Using PBE+D3(BJ) in GPAW, the density is calculated candidate by candidate until one of the 13 crystals that contain antimony comes within 0.1 g/cm³ of 6.8 g/cm³.

Known values of mean atomic mass for all candidates are listed here.

| candidate | mean atomic mass (u) |
|---|---|
| BiSbTe2S (R3m) | 123.60 |
| Sb4Te5S (P-1) | 115.71 |
| LiSbS2 (P4/mmm) | 48.21 |
| Bi5SbTe6 (P3m1) | 161.02 |
| GaSbTeSe2 (C2/m) | 95.41 |
| GaInSb2Te2Se4 (Cm) | 99.91 |
| In3SbAsP (Cm) | 95.35 |
| Bi2Sb4Te7Se2 (C2/m) | 130.41 |
| B2SbP (P3m1) | 43.59 |
| CdSbTe3 (C2/m) | 123.39 |
| BiSb3Te3Se3 (Pm) | 119.40 |
| AuSbI2Cl2 (P3m1) | 107.24 |
| B2SbAs3 (P-3m1) | 61.36 |

The choice of candidates follows a pattern seen in earlier results for crystals that contain antimony: a higher mean atomic mass mostly comes with a higher density. The search begins with AuSbI2Cl2, which gives 6.1 g/cm³. That is too low, so a crystal with a higher mean atomic mass comes next: Bi2Sb4Te7Se2, with 130.41 u. It gives 7.0 g/cm³. By a linear estimate from the last two results, the target corresponds to a mean atomic mass of about 125.26 u. Among those left, BiSbTe2S is nearest with 123.60 u. It gives 7.0 g/cm³. Since the value is above the target, a candidate with a lower mean atomic mass is chosen: Sb4Te5S, at 115.71 u. Its result is 6.4 g/cm³. A linear estimate from the last two results gives a mean atomic mass of about 120.97 u. With 119.40 u, BiSb3Te3Se3 is the closest of the remaining crystals, and it yields 6.8 g/cm³. With this result, the search has found its crystal.